This search looks for the biaxial strain in the (001) plane that gives LiC (Immm) a longitudinal speed of sound of 7.70 km/s, to within 0.01 km/s. Each run is a PBEsol calculation in Quantum ESPRESSO 7.5. Runs can be made at -0.8, 0, +0.8 and +1.6 % only.

The first run is made at 0 %. The result is 7.79 km/s. This lies above the target. To find the direction, a run at +0.8 % follows. It yields 7.70 km/s. The search ends at +0.8 %. The value there is 7.70 km/s, which meets the target.